Finding the strain along [001] under uniaxial stress that gives Al2InN3 (Cmc2_1) a chosen band gap

Using PBEsol in VASP 6.6.1, we look for the strain along [001] under uniaxial stress that brings the band gap of Al2InN3 (Cmc2_1) to 1.501 eV, within 0.007 eV. The runs are restricted to -1.5, -0.75, 0, +0.75 and +1.5 %. No other settings can be used.

The search begins with a run at +1.5 %, giving 1.433 eV.

The first run used the setting at one end of the range, and its value came out too low. That leaves only the settings on one side, so 0 % is tried next. It gives 1.504 eV.

That is within the tolerance, and the search is complete.